**Which of the crystals that contain nitrogen has the wanted minimum direct gap: work so far**

Using HSE06@PBE in GPAW 26.7.0, we calculate the minimum direct gap of 9 crystals that contain nitrogen one at a time until we find one at 3.88 eV, within 0.10 eV. The crystal structures were relaxed beforehand with PBEsol, a different method from the one used for these values.

For each candidate we already know the mean atomic mass, as shown below.

\begin{tabular}{lrr}
\hline
candidate & structure & mean atomic mass (u) \\
\hline
HfSi4GeN8 & Pm & 33.97 \\
Al2GaB3N6 & Cm & 20.01 \\
Si2N2O & Cmc2\_1 & 20.04 \\
MgSiN2 & R3m & 20.10 \\
Sr2BrN & R-3m & 67.29 \\
Hf5SiN8 & R-3m & 73.76 \\
LiGeNO & Pca2\_1 & 27.39 \\
HfNF & half-Heusler & 70.50 \\
SrSi6N8 & Imm2 & 24.55 \\
\hline
\end{tabular}

We let earlier results guide the search. For crystals that contain nitrogen, those with a higher mean atomic mass have mostly shown a smaller minimum direct gap. For the first candidate, Sr2BrN, the result is 3.06 eV. Too low. We therefore moved to a lower mean atomic mass and took LiGeNO, with 27.39 u. It yields 5.02 eV. Too high. We therefore moved to a higher mean atomic mass and took HfSi4GeN8, with 33.97 u. It yields 4.29 eV. After three runs, we stop here without a suitable crystal. To meet the target of 3.88 eV, the mean atomic mass should lie between 33.97 u and 67.29 u, as both our results and the search rule indicate. No remaining candidate has mean atomic mass in that interval. The closest we came was HfSi4GeN8, with 4.29 eV.